This section describes a search among 12 films that contain zinc for an ionisation energy of 7.9 eV (tolerance 0.2 eV). Candidates were calculated sequentially with PBEsol in GPAW.

For reference, the values of band gap obtained in earlier calculations are summarised below for all candidates.

| candidate | crystal structure | film | band gap (eV) |
|---|---|---|---|
| ZnCd3Te4(010) | Cm | 9.0 Å | 1.746 |
| ZnF2(110) | rutile | 13.3 Å | 2.970 |
| Ca2ZnN2(110) | I4/mmm | 10.0 Å | 0.962 |
| ZnCdSnO4(010) | – | 10 Å, Zn at the surface | 1.039 |
| K4ZnAsP(11-20) | R3m | 11.3 Å | 0.593 |
| HfZnO3(11-20) | R3c | 5.3 Å | 2.733 |
| ZnCdTe2(110) | – | 9 Å, Te at the surface | 1.609 |
| MgZnO2(010) | C2/m | 4.5 Å | 0.156 |
| Mg3Zn2CdTe6(10-10) | P31m | 13.4 Å | 1.936 |
| ZnGeP2(110) | I-42d | 7.7 Å | 0.600 |
| ZnCdHgTe3(11-20) | P3m1 | 4.5 Å | 1.829 |
| Na2Zn2S3(010) | P2_1/c | 7.1 Å | 2.398 |

Earlier results for films that contain zinc show that those with a larger band gap mostly have a higher ionisation energy, and this trend was used to guide the choice of candidates.

The first candidate is ZnCd3Te4(010), for which the ionisation energy comes out at 5.4 eV. This is too low, so a crystal with a larger band gap was chosen next: ZnF2(110), with a band gap of 2.970 eV. It gives 8.2 eV. A straight line through the last two results puts the target at a band gap of about 2.839 eV. Of the remaining candidates, HfZnO3(11-20) comes closest (2.733 eV), and it gives 6.6 eV. The search ended without success. Judging from the values already computed and from the rule by which candidates were chosen, a suitable crystal would have its band gap in the range 2.733 eV to 2.970 eV. No remaining candidate meets this condition. Of those calculated, ZnF2(110) came closest, at 8.2 eV.